A search over the thickness of a film with (001) faces for a desired mean nearest-neighbour distance in LiAlO2 (P4_12_12)

For LiAlO2 (P4_12_12), the thickness of a film with (001) faces is to be found at which the mean nearest-neighbour distance equals 1.728 Å within 0.001 Å. To this end, a series of calculations is performed in UPET with PET-MAD-S 1.6+D3(BJ). Runs were possible at 4.7, 6.3, 7.8 and 9.4 Å only, and the discussion below is confined to these settings.

The first calculation, at 6.3 Å, gives 1.732 Å. Because the value is too high and one run does not show which way to move, a second setting, 7.8 Å, is tried. The result there is 1.749 Å. Since the change went the wrong way, the setting is moved to the opposite side, to 4.7 Å. The result there is 1.728 Å. This is sufficiently close to the target value of 1.728 Å, and the search ends here.

All calculations discussed in this section are summarised below in chronological order.

```
thickness (Å)  mean nearest-neighbour distance (Å)
6.3                                          1.732
7.8                                          1.749
4.7                                          1.728
```